Among 11 films with (110) faces that contain copper, we look for a maximum atomic spin moment of 2.9 μB within 0.1 μB, calculating one candidate after another with PBE in Quantum ESPRESSO 7.5.

Earlier calculations give the density of states near the Fermi level of each candidate:

```
candidate      crystal structure                    film  DOS within 0.2 eV of the Fermi level (states/eV per atom)
NiCuRu(110)                 I4mm                   7.3 Å                                                      1.300
CoNiCuIr(110)               Pmm2                   4.2 Å                                                      1.263
FeCu3(110)                P4/mmm                   7.2 Å                                                      0.626
MnAlCoCu(110)               P4mm                   6.3 Å                                                      0.592
Co2Cu(110)                I4/mmm                   7.2 Å                                                      0.990
CoCu2Ag(110)              P4/mmm                   3.8 Å                                                      0.643
Fe2NiCu(110)              P4/mmm                   3.6 Å                                                      0.951
NiCu(110)              CsCl type                  10.0 Å                                                      1.388
MnZn2Cu(110)              P4/mmm                   5.8 Å                                                      0.634
Ni2CuIr(110)                Pmmm                   8.5 Å                                                      1.459
Ni2CuPt(110)                   –  8 Å, Cu at the surface                                                      1.509
```

For films with (110) faces that contain copper, earlier results link a higher density of states near the Fermi level to a smaller maximum atomic spin moment in most cases. Candidates are picked with this in mind.

1. The first result, for MnAlCoCu(110), is 3.5 μB.
2. Since the value is above the target, we turn to CoCu2Ag(110), with a higher density of states near the Fermi level of 0.643 states/eV per atom. It returns 1.9 μB.
3. Since the value is below the target, we turn to FeCu3(110), with a lower density of states near the Fermi level of 0.626 states/eV per atom. It returns 2.9 μB.

The result is close enough to 2.9 μB, and this crystal completes the search.